# BaO (rock salt): adjusting the share of O replaced by S to match a given mean nearest-neighbour distance

Here is a search problem. For BaO (rock salt), at which share of O replaced by S does the mean nearest-neighbour distance come to 3.153 Å within 0.020 Å? The runs use PBEsol in VASP 6.6.1. For this exercise, a calculation can be done at 0, 25, 50, 75 and 100 %, but not in between or beyond these values.

Our first try is at 0 %, and it comes out at 2.745 Å.
We began at one end of the range and got a value below the target. The search can only continue in one direction now. Trying 50 % gives 2.997 Å.
From the last two results, a straight line suggests about 81 %. So we try 75 %, the nearest available setting. The result is 3.090 Å.
Drawing a straight line through the last two points, we expect the target near 92 %. We run the closest setting, 100 %, and get 3.165 Å.
This is within the tolerance, so the search ends here.